The question addressed here is which of 8 crystals that contain magnesium has an elastic constant C33 of 176.4 GPa, within 9.0 GPa. The elastic constant C33 is calculated with LDA in the unnamed code, one candidate at a time. Earlier calculations provide the volume per atom for each candidate, as given in the following table.

```json
[
  {"candidate": "Mg6TeSe3S2 (P3m1)", "volume per atom (Å³)": 25.133},
  {"candidate": "MgSnN2 (R3m)", "volume per atom (Å³)": 13.671},
  {"candidate": "MgGeO3 (R-3)", "volume per atom (Å³)": 9.470},
  {"candidate": "MgSiO3 (R-3)", "volume per atom (Å³)": 8.564},
  {"candidate": "MgGeN2 (R3m)", "volume per atom (Å³)": 11.619},
  {"candidate": "Mg4ZnCdSe6 (P3m1)", "volume per atom (Å³)": 24.970},
  {"candidate": "MgTiO3 (R-3)", "volume per atom (Å³)": 9.874},
  {"candidate": "MgSnO3 (R-3)", "volume per atom (Å³)": 10.981}
]
```

Earlier results for crystals that contain magnesium show that those with a larger volume per atom mostly have a lower elastic constant C33. This guides the choice of candidates.

For MgSnO3, the first candidate, the calculated elastic constant C33 is 243.1 GPa.

As the value exceeds the target, the next candidate is chosen with a larger volume per atom. This is MgSnN2 (13.671 Å³), which yields 242.4 GPa.

With the value too high, Mg4ZnCdSe6 is chosen next for its larger volume per atom of 24.970 Å³. Its result is 87.1 GPa.

The search ends here without a match. Taken together with the guiding rule, the results so far place the volume per atom of the wanted crystal between 13.671 Å³ and 24.970 Å³, yet none of the untried candidates falls in this interval. The closest result, obtained after three runs, was that of MgSnN2, at 242.4 GPa.